### Screening crystals that contain magnesium for a target effective hole mass

Which of 10 crystals that contain magnesium has an effective hole mass of 2.46 mₑ, within 0.04 mₑ? The effective hole mass is calculated with r2SCAN in VASP, one candidate at a time.

The table lists the minimum direct gap of the candidates, as obtained in earlier calculations.

```
candidate,structure,minimum direct gap (eV)
MgTi2O5,Cmcm,3.3
MgHgS2,P-4m2,1.5
Mg3Zn2O5,R-3m,3.6
MgCdHg2S4,Pmm2,1.0
Mg2Hg2Te3S,Pmm2,0.8
Mg2TiO4,I-42d,4.9
MgNb2S4,Pnnm,1.1
Mg6TeSe3S2,P3m1,2.0
MgZnCd4Te6,Cm,1.4
MgCdSnO3,Pmm2,1.1
```

Among crystals that contain magnesium, those with a larger minimum direct gap have mostly had a larger effective hole mass in earlier results, and the search uses this as a guide. For MgCdHg2S4, the first candidate, the effective hole mass comes out as 0.32 mₑ. The value lies below the target, so Mg2TiO4, whose minimum direct gap is larger at 4.9 eV, is calculated next. It gives 2.47 mₑ. This crystal therefore meets the criterion, and the search stops after two runs.